Among 15 crystals of four elements, the one with a mean nearest-neighbour distance of 2.54 Å is to be found, to within 0.05 Å. The candidates are calculated one at a time in VASP with rev-vdW-DF2. The mean atomic mass of each candidate is already known and is listed in the following table.

| candidate | mean atomic mass (u) |
|---|---|
| TiMoTe2Se2 (P3m1) | 92.83 |
| TaPtTe2Se2 (P3m1) | 131.53 |
| AlB3As2N6 (P3m1) | 24.44 |
| CdCu2SnO4 (I4mm) | 52.78 |
| Zn2SnTeSe2 (P3m1) | 89.17 |
| MgCdGe2O4 (P4mm) | 43.25 |
| Sn2SbAsTe5 (P3m1) | 119.12 |
| Al3B3PN5 (Cm) | 17.87 |
| MnBi2Te2S2 (R3m) | 113.17 |
| NbGe2AsTe5 (P3m1) | 105.68 |
| Ge2BiSbTe5 (P3m1) | 123.78 |
| AlFeAs2O6 (Pmm2) | 32.87 |
| Ge3Sn2Pb4C3 (P3m1) | 110.01 |
| AlSb2PTe5 (P-3m1) | 104.39 |
| NbFeTe2Se2 (P2/m) | 93.65 |

The choice of candidates can be guided by earlier results for crystals of four elements. In those, the mean nearest-neighbour distance was mostly larger when the mean atomic mass was higher.

The first candidate is CdCu2SnO4, for which a mean nearest-neighbour distance of 2.06 Å is obtained. A higher mean atomic mass should bring the value up, so NbFeTe2Se2 is chosen, with 93.65 u. Its result is 2.54 Å. This result lies within the tolerance, and the search among the crystals is stopped here after two runs.